## Finding the pressure at which Li2TiMoO6 (P4/mmm) reaches a target mean nearest-neighbour distance

Which pressure gives Li2TiMoO6 (P4/mmm) a mean nearest-neighbour distance of 1.9768 Å? We accept results within 0.0030 Å. The calculations use VASP with PBE. The available settings are 0, 5, 10 and 20 GPa. Runs at any other setting are not possible.

The first run, at 10 GPa, gives 1.9624 Å. So far the result is too low. Because pressure usually brings the atoms closer together, the next setting is 5 GPa. It gives 1.9760 Å. It is within the tolerance. So two runs were enough to reach the target.